I searched for the biaxial strain in the (001) plane at which the strain normal to the plane of ZnCo6GeC2 (P4/mmm) comes to 0.6 %, with a tolerance of 0.1 %, running PET-OMAD-S in UPET. Keep in mind that I can only compute at -1.6, -0.8, +0.8 and +1.6 %.

At −1.6 % the first calculation gives 1.2 %.

At this point the value is too high. Since a crystal that is stretched in a plane usually gets thinner across it, I moved to +0.8 %, which gave −0.5 %.

From a linear estimate on the last two runs, the target should be at about −0.75 %. I went with −0.8 %, the nearest option, and it gives 0.6 %.

Since this is within the tolerance, I ended the search here.